One candidate at a time, the volume per atom of 10 crystals that contain aluminium is calculated with PBEsol in VASP until one comes to 28.46 Å³, within 0.60 Å³. Each candidate's mean atomic mass is available in advance, as listed here.

| candidate | mean atomic mass (u) |
|---|---|
| Al3Ru2 (P6_3/mmc) | 56.6 |
| LuAl2InO6 (Cm) | 44.0 |
| Sc3AlFe2O9 (Cmmm) | 27.8 |
| AlGa4AsP4 (Imm2) | 50.5 |
| HfAl2CN2 (I4/mmm) | 45.4 |
| Mg3Al2Si3N8 (Pm) | 20.2 |
| Nb2Al3Ir (P6_3/mmc) | 76.5 |
| Sc6AlInN8 (Cm) | 32.7 |
| Al7InSb4As2P2 (Cm) | 62.7 |
| AlGaIn2Sb2As2 (Pc) | 90.0 |

For crystals that contain aluminium, previous results link a higher mean atomic mass to a larger volume per atom in most cases, which informs the next choice.

Starting with LuAl2InO6 gives a volume per atom of 11.99 Å³. This is too low, so the next candidate has a higher mean atomic mass: Nb2Al3Ir, with 76.5 u. It gives 15.26 Å³. To bring the value up, AlGaIn2Sb2As2 is taken next, with a higher mean atomic mass of 90.0 u. It gives 28.57 Å³. The target value 28.46 Å³ is met by this crystal, and the search stops.